Among 11 films with (11-20) faces, one with a surface energy of 1.446 J/m² is wanted, to within 0.050 J/m². The surface energy is obtained for each candidate in turn with PET-OMAD-S, using UPET 0.3.1. Values of the mean nearest-neighbour distance for all candidates, obtained in earlier calculations, are collected in the table below.

| candidate | crystal structure | film | mean nearest-neighbour distance (Å) |
|---|---|---|---|
| NbVN2(11-20) | P3m1 | 7.8 Å | 1.89 |
| GaInAs2(11-20) | R3m | 10.4 Å | 2.49 |
| CuAuPdSn2(11-20) | P3m1 | 4.4 Å | 2.65 |
| LiAlO2(11-20) | R-3m | 11.2 Å | 1.90 |
| Zn3CdHgS5(11-20) | R3m | 3.9 Å | 2.30 |
| AlGaInAs3(11-20) | P3m1 | 8.2 Å | 2.47 |
| MgO(11-20) | P6_3/mmc | 5.3 Å | 1.99 |
| ZnSnTeSe(11-20) | R3m | 6.1 Å | 2.60 |
| In5Sb2P3(11-20) | R3m | 6.5 Å | 2.62 |
| MgTe(11-20) | wurtzite | 4.6 Å | 2.73 |
| Al2GaP2N(11-20) | P3m1 | 5.5 Å | 2.10 |

In earlier results for films with (11-20) faces, a lower surface energy was mostly found where the mean nearest-neighbour distance was larger. This relation, limited to films with (11-20) faces, is used to select candidates.

For AlGaInAs3(11-20), the first candidate, the surface energy comes out at 0.603 J/m². This is too low, so the next candidate has a smaller mean nearest-neighbour distance: Al2GaP2N(11-20), with 2.10 Å. It gives 0.828 J/m². The result is below the target, which points to a crystal with a smaller mean nearest-neighbour distance. NbVN2(11-20), whose mean nearest-neighbour distance is 1.89 Å, gives 1.458 J/m². The crystal sought has therefore been found, after three runs.